**Biaxial strain in the (0001) plane as a route to a target band gap in Ga2TeSe (P-3m1)**

At what biaxial strain in the (0001) plane does the band gap of Ga2TeSe (P-3m1) reach 1.08 eV within 0.02 eV? Runs with HSE06@PBE in GPAW settle this. All structures were first relaxed with PBE+D3(BJ) and then used for these calculations. Calculations are available only at -2, -1, 0 and +1 %, so the answer must be chosen from these settings.

In the first run, at 0 %, the value obtained is 0.99 eV. This is too low, and one run does not show which way to go, so a second run follows at +1 %. It gives 0.82 eV. With the previous step leading away from the target, a run on the opposite side at -1 % gives 1.07 eV. This agrees with the target of 1.08 eV within the tolerance, so the search ends after three runs.

The table below lists all runs described above, in the order in which they were performed.

<table>
<tr><th>strain (%)</th><th>band gap (eV)</th></tr>
<tr><td>0</td><td>0.99</td></tr>
<tr><td>1</td><td>0.82</td></tr>
<tr><td>-1</td><td>1.07</td></tr>
</table>